Target mean nearest-neighbour distance for ZnSiAs2 (I-42d): search over share of As replaced by Sb

Task: find the share of As replaced by Sb at which the mean nearest-neighbour distance of ZnSiAs2 (I-42d) reaches 2.463 Å, within 0.008 Å. Each run calculates the mean nearest-neighbour distance with PBEsol in the unnamed code. The available settings are 0, 25, 50, 75 and 100 %. Runs at other settings are not possible.

The first run, at 0 %, gives 2.384 Å. The first run used an end of the available range and gave a value below the target. Only settings on one side remain, so 50 % is run next. It gives 2.459 Å. This meets the target 2.463 Å within the tolerance. The search ends here, after two runs.